What we set out to find was the pressure that brought the lattice parameter c of TiCu (P4/nmm) to 5.829 Å within 0.003 Å, using r2SCAN calculations in the unnamed code. Only the settings 0, 1.5, 3, 4.5 and 6 GPa are admissible for the calculations.

At 0 GPa, the starting point, the calculation gave 5.867 Å.

Since pressure usually shortens the lattice parameters, and our value was too high, we went to 3 GPa next. It came out at 5.831 Å. That was within the tolerance, so we stopped there.